Target: shortest interatomic distance of SiC (wurtzite) equal to 1.892 Å (tolerance 0.001 Å). Varied: biaxial strain in the plane normal to [001]. Method: LDA, the unnamed code. Runs exist for 0, +0.6, +1.2 and +3 % only. Other settings are not covered.

Run 1: 0 %, result 1.871 Å.

Value so far: too low. Physically, stretching a crystal usually moves its atoms apart. The search therefore moves to +0.6 %, with the result 1.880 Å.

From the last two points, a straight line predicts the target at about +1.40 %. Running at +1.2 %, the nearest available value, gives 1.888 Å.

The previous step was too small. Going further, to +3 %, gives 1.892 Å.

That lies within the tolerance, so no further runs are made.